Searching films that contain indium for a target ionisation energy

This page records a search among 9 films that contain indium for an ionisation energy of 7.5 eV, with a tolerance of 0.1 eV. Each candidate is calculated in turn with HSE06@PBE in GPAW. The crystal structures were relaxed beforehand with PBE. The table below lists the band gap for each candidate, taken from earlier calculations.

| candidate | crystal structure | film | band gap (eV) |
|---|---|---|---|
| In2O3(0001) | R-3c | 12.3 Å | 2.59 |
| InGaZnO4(11-20) | R3m | 8.4 Å | 2.93 |
| Al2InAs2P(100) | Imm2 | 8.2 Å | 1.92 |
| Al2GaIn2P5(010) | Cm | 8.0 Å | 2.14 |
| In2Se3(100) | Imm2 | 4.2 Å | 2.65 |
| In2S3(10-11) | R-3c | 8.2 Å | 2.18 |
| AlIn2As2P(010) | Cm | 8.4 Å | 1.87 |
| AlIn2AsP2(11-20) | P3m1 | 8.3 Å | 2.01 |
| Ga3InO6(0001) | – | 9 Å, In at the surface | 3.26 |

Previous results for films that contain indium point to a trend: a larger band gap mostly comes with a higher ionisation energy. The search follows this trend.

A first calculation, for Al2InAs2P(100), yields an ionisation energy of 5.7 eV.

The value falls short of the target, which points to a larger band gap. The next candidate is InGaZnO4(11-20), with 2.93 eV, giving 7.5 eV.

That matches the target of 7.5 eV, and the search stops after two runs.